Among 14 crystals that contain germanium, we look for one that reaches a volume per atom of 15.88 Å³, within 0.60 Å³, calculating each candidate with PBE in VASP.

We start from the mean atomic mass of each candidate, which the table gives:

```
candidate    structure  mean atomic mass (u)
Ga2Ge2Te5           Cm                   103
Si2GeSnO8          R3m                    31
V2Al5Ge5          Cmcm                    50
Ti3Pt3SiGe2       P3m1                   100
GeSn2Pb4C           Pm                   144
Co2SiGe         Pmn2_1                    55
Er2Cr3Ge          Ama2                    94
Ge3Sn3Pb4         Imm2                   140
Li3CrGe2          C2/c                    36
NdMn6Ge6        P6/mmm                    70
Zr2Ge2PI          P4mm                    81
Ti2Si3Ge          C222                    42
GeSnS2O2          Cmmm                    48
GdCo2SiGe         I4mm                    75
```

The choice follows a trend from earlier results for crystals that contain germanium: those with a higher mean atomic mass mostly have a larger volume per atom. Starting with Ti2Si3Ge, we find a volume per atom of 14.66 Å³. Too low, so we pick a crystal with a higher mean atomic mass, namely GeSnS2O2 at 48 u. It yields 15.94 Å³. The crystal thus fulfils the condition, and the search ends after two runs.